To establish the pressure at which the mean nearest-neighbour distance of Ta2NbC3 (P-3m1) equaled 2.2106 Å to within 0.0009 Å, a series of PET-MAD-S 1.6 calculations was run in UPET. Only the settings 0, 1.5, 3 and 6 GPa were available for the calculations.

The starting point was 0 GPa, with a result of 2.2282 Å. It is known that pressure usually brings the atoms closer together. As the current value was too high, 1.5 GPa was tried next and yielded 2.2237 Å. A linear estimate from the last two runs placed the target near 5.9 GPa. The run at 6 GPa, the closest available setting, yielded 2.2111 Å. This value fell within the tolerance, so the search was concluded after three runs.